We ask at which biaxial strain in the (110) plane the density of Cs2AgSbCl6 (Fm-3m) reaches 4.06 g/cm³, within 0.01 g/cm³, and answer with PET-OMAD-S+D3(BJ) calculations in UPET. Runs are available at -1, 0, +1 and +2 % and at no other setting.

A first calculation at 0 % gives 4.14 g/cm³.

The value so far is too high. Since stretching a crystal usually lowers its density, the search moves to +1 %, which gives 4.10 g/cm³.

A straight line through the last two runs reaches the target at about +2.0 %. The nearest available setting, +2 %, gives 4.06 g/cm³.

With this the search reaches 4.06 g/cm³ within the tolerance and stops.